# The biaxial strain in the (001) plane at which ZrNb3 (Cmmm) reaches a target density

The aim is to find the biaxial strain in the (001) plane at which the density of ZrNb3 (Cmmm) reaches 8.40 g/cm³, to within 0.01 g/cm³. The density is calculated with PBEsol in VASP 6.6.1. Calculations are available only at the following settings: -2.4, -1.2, 0, +1.2 and +2.4 %.

At 0 %, the first run yields 8.32 g/cm³.
It is known that stretching a crystal usually lowers its density. With the current value too low, the next run therefore uses -1.2 % and returns 8.36 g/cm³.
Drawing a straight line through the last two results gives about -2.4 % for the target. The run is made at -2.4 %, the nearest available setting, and yields 8.43 g/cm³.
Neither -2.4 % nor -1.2 %, which are neighbouring settings, gives a result within the tolerance, although the target of 8.40 g/cm³ lies between their values. The better of the pair is -2.4 %, giving 8.43 g/cm³. Interpolating linearly, the target would be met at about -1.9 %.